We searched for the pressure that brought the lattice parameter c of LiInCuS3 (Imm2) to 14.13 Å, to within 0.02 Å, using PBE calculations in VASP 6.6.1. Only a fixed set of settings was available for the simulations: 0, 1.5, 3, 4.5 and 6 GPa.

The search began at 0 GPa, which gave 14.23 Å. With the current value too high, the search drew on a basic fact: pressure usually shortens the lattice parameters. Following it, the next run was made at 1.5 GPa and gave 14.14 Å. This result fell within the tolerance, so no further runs were needed. In all, the search took two runs.